The question here is which of 9 crystals that contain yttrium reaches a minimum direct gap of 0.5 eV, give or take 0.1 eV. We calculated the minimum direct gap one candidate at a time, using PBE in Quantum ESPRESSO. The table below lists the formation energy of each candidate, taken from earlier calculations.

```
candidate	formation energy (eV/atom)
LuY2ScO6 (P3m1)	-3.4816
Y2AlIn2N5 (Imm2)	-0.6688
Y2InN3 (I4/mmm)	-1.0400
LaLu2YO6 (R32)	-3.4765
YScO3 (cubic perovskite)	-3.0699
YAlO3 (Cc)	-3.1919
KYZr2O6 (Amm2)	-3.1332
Y4CdAs4S (R3m)	-0.9551
YIn2N3 (Immm)	-0.3750
```

For crystals that contain yttrium, a higher formation energy usually goes along with a smaller minimum direct gap, based on earlier results. This helped us choose the next candidate. We started with Y2InN3, which gives 0.8 eV. Since this is too high, the next candidate should have a higher formation energy. We chose Y2AlIn2N5 (-0.6688 eV/atom) and got 1.5 eV. For Y2AlIn2N5, the result moved away from the target, against the rule of thumb, so the formation energy is not all that counts. We carried on with the search. Since the result is above the target, we pick a crystal with a higher formation energy, namely YIn2N3 (-0.3750 eV/atom). It gives 0.5 eV. This matches 0.5 eV within the tolerance, so the search is over.